Worked solution: a target electron affinity among films that contain selenium

I search 14 films that contain selenium for an electron affinity of 4.13 eV, allowing 0.05 eV. One candidate at a time, I compute the electron affinity with LDA in VASP. All structures were first relaxed with PBEsol, and I used them as they were. I start from the band gaps found in earlier calculations, listed here for each candidate.

```
candidate          crystal structure                     film  band gap (eV)
Sc2GeTe2Se2(100)                Imm2                    8.4 Å          0.395
SnPb4Se5(110)                 I4/mmm                   12.1 Å          0.588
Ge5Te2Se2S(010)                   Cm                    8.0 Å          0.478
CdSnTeSe(11-20)                  R3m                    4.3 Å          1.342
AlAgSeS(010)                      Cc                    4.1 Å          2.454
ZnCd2SeS2(100)                 I-4m2                    6.1 Å          1.436
TaAlSeO3(001)                      –  10 Å, Se at the surface          1.112
Mg5Zn5Te6Se4(110)                  –  11 Å, Se at the surface          1.619
ZnBe2CdTe3Se(010)                 Cm                   10.3 Å          1.883
Hg2SeS(11-20)                   P3m1                    4.3 Å          1.387
Pb5Te2Se3(100)                  C2/m                   19.1 Å          0.595
LiAsSe2(110)                    C2/m                    5.4 Å          0.390
Zn2SeS(11-20)                   P3m1                    5.8 Å          2.433
Zn3CdHgSe5(100)                 Imm2                    8.2 Å          1.100
```

Earlier results for films that contain selenium show that those with a larger band gap mostly have a smaller electron affinity. I use this to choose the next candidate.

The first candidate is Zn3CdHgSe5(100). Its electron affinity is 4.54 eV. To bring the value down I need a larger band gap, so I calculate ZnBe2CdTe3Se(010) (1.883 eV) and find 3.80 eV. A straight line through the last two results puts the target at a band gap of about 1.534 eV. Of the crystals left, Mg5Zn5Te6Se4(110) comes nearest (1.619 eV), and it gives 4.10 eV. This is the crystal I was looking for, found after three runs.